### Screening crystals that contain nickel for a target band gap

A band gap of 1.45 eV, with a tolerance of 0.10 eV, is to be found among 12 crystals that contain nickel. Each candidate is calculated separately with PBEsol+U in SIESTA 5.4.2.

The following table lists the mean atomic mass of the candidates, which is known beforehand.

<table>
<tr><th>candidate</th><th>mean atomic mass (u)</th></tr>
<tr><td>KNiF3 (cubic perovskite)</td><td>31</td></tr>
<tr><td>Sr2NiWO6 (I4/m)</td><td>51</td></tr>
<tr><td>HfNiBi2O6 (R3)</td><td>75</td></tr>
<tr><td>NiO (rock salt)</td><td>37</td></tr>
<tr><td>NiF2 (P4_2/mnm)</td><td>32</td></tr>
<tr><td>NiO (R-3m)</td><td>37</td></tr>
<tr><td>NiF2 (rutile)</td><td>32</td></tr>
<tr><td>Sr2NiMoO6 (I4/m)</td><td>43</td></tr>
<tr><td>NiSnBi2O6 (R3)</td><td>69</td></tr>
<tr><td>NiPbBi2O6 (R3)</td><td>78</td></tr>
<tr><td>AlNiF5 (Immm)</td><td>26</td></tr>
<tr><td>CrNiO4 (Pnma)</td><td>29</td></tr>
</table>

The choice was guided by a trend seen in earlier results for crystals that contain nickel: a higher mean atomic mass mostly comes with a smaller band gap.

The search begins with Sr2NiWO6. Its band gap comes out as 2.68 eV. This is too high, so a crystal with a higher mean atomic mass is taken next: NiSnBi2O6, with a mean atomic mass of 69 u. It gives 2.36 eV. To bring the result down, NiPbBi2O6 was tried, having a higher mean atomic mass of 78 u. It gives 1.50 eV. This crystal meets the tolerance and is the one that was looked for.